We looked for the thickness of a film with (001) faces at which the surface energy of MgF2 (rutile) comes to 1.061 J/m², allowing a tolerance of 0.002 J/m². Each run used PBEsol in VASP. Calculations are available only at the following settings: 4.6, 7.6, 10.7 and 13.7 Å.

The search begins at 13.7 Å, which gives 1.055 J/m². The first run sat at one end of the available settings and its value came out too low. That leaves only the settings on one side, so the next run uses 7.6 Å, which gives 1.081 J/m². Because the target lies between what 7.6 Å and 13.7 Å gave, we chose 10.7 Å, which sits between the two, and got 1.061 J/m². That meets the target within the tolerance, which ends the search after three runs.